## Looking through crystals that contain nitrogen for the right effective hole mass

The search ran over 9 crystals that contain nitrogen, looking for an effective hole mass of 0.7 mₑ within 0.1 mₑ. Candidates were calculated one after another with PBE+D3(BJ) in SIESTA. We did not relax the structures in these runs. That had been done beforehand with PBEsol.

From earlier calculations we already had the band gap of each candidate, listed below.

```
candidate   structure  band gap (eV)
B5P4N              Cm            0.8
SiGeSnN4       P2_1/m            1.8
Si3N4          P6_3/m            4.1
Ga3InN4          P3m1            0.8
SiGe5N8          R-3m            2.1
Al2GaIn2N5        R3m            0.9
Si5GeN8            Pm            4.0
Si3Ge3N8         R-3m            2.6
MgGa2GeN4         I-4            2.0
```

Earlier results for crystals that contain nitrogen showed that those with a larger band gap mostly had a larger effective hole mass. We used that to guide the choice.

First up was MgGa2GeN4. Its effective hole mass was 0.5 mₑ.

The value was too low. Next came Si3Ge3N8, a crystal with a larger band gap (2.6 eV), and it gave 0.8 mₑ.

That matched the target of 0.7 mₑ, and the search ended after two runs.